**Picking out one of the crystals of space group R3m by its maximum zone-centre phonon frequency without LO shift**

Let's find which of 11 crystals of space group R3m reaches a maximum zone-centre phonon frequency without LO shift of 351 cm⁻¹, within 10 cm⁻¹. The maximum zone-centre phonon frequency without LO shift of each candidate comes from PET-OMAD-S in UPET, one at a time.

So before starting, here is the volume per atom of each candidate, as found in earlier calculations.

| candidate | volume per atom (Å³) |
|---|---|
| Si7Ge3Sn4 | 24.2 |
| CdHgTeS | 29.5 |
| Li3GaIn | 16.6 |
| HgSnTeSe | 26.4 |
| B2SbAs | 15.7 |
| Al3Ga2Sb4As | 27.6 |
| NaYAsBr | 26.5 |
| Ge4SeS7 | 19.1 |
| GeSnTeS | 25.1 |
| Zn2Hg3Te3Se2 | 29.6 |
| Zn3Pt3Sn2 | 18.7 |

We can lean on what is known for crystals of space group R3m. There, those with a larger volume per atom have mostly shown a lower maximum zone-centre phonon frequency without LO shift, and this guides the choice.

So we try Si7Ge3Sn4 first, and the maximum zone-centre phonon frequency without LO shift is 458 cm⁻¹.

Since that's too high, we look for a larger volume per atom. For Al3Ga2Sb4As the volume per atom is 27.6 Å³, and the result is 344 cm⁻¹.

So this crystal is the match, and the search ends after two runs.